Matching the mean nearest-neighbour distance of Fe2CoNi (Pmmm) to a target by changing the strain along [010] under uniaxial stress

The aim is to find the strain along [010] under uniaxial stress at which Fe2CoNi (Pmmm) has a mean nearest-neighbour distance of 2.5183 Å, to within 0.0006 Å. Calculations use MACE-MPA-0 in MACE. The available settings are -1, -0.5, 0 and +0.5 %. No other settings can be run.

A first calculation at 0 % yields 2.5233 Å. The last result is too high, and stretching a crystal usually moves its atoms apart. The next setting is -0.5 %. It yields 2.5198 Å.

That moved toward the target but fell short. At -1 %, further on, the result is 2.5166 Å. Between -1 % and -0.5 % there is no further setting to try. Their results enclose 2.5183 Å, yet neither is within the tolerance. The closer one is -0.5 %, at 2.5198 Å. A linear estimate places the target near -0.73 %.